Search over pressure for a chosen lattice parameter c of PtIr (C2/m)

The lattice parameter c of PtIr (C2/m) depends on the pressure. The aim is a value of 4.8380 Å, within 0.0030 Å. The runs use CHGNet 0.3.0 in the chgnet package. Calculations are available only at 0, 2, 4, 6 and 8 GPa.

The starting point is 0 GPa. There the value is 4.8504 Å. A result that is too high calls for a change of setting. The change is chosen because pressure usually shortens the lattice parameters. 4 GPa is taken next. It yields 4.8206 Å. A straight line through the last two runs reaches the target at about 1.7 GPa. The nearest available setting is 2 GPa. It gives 4.8360 Å. This is within the tolerance. The search ends here.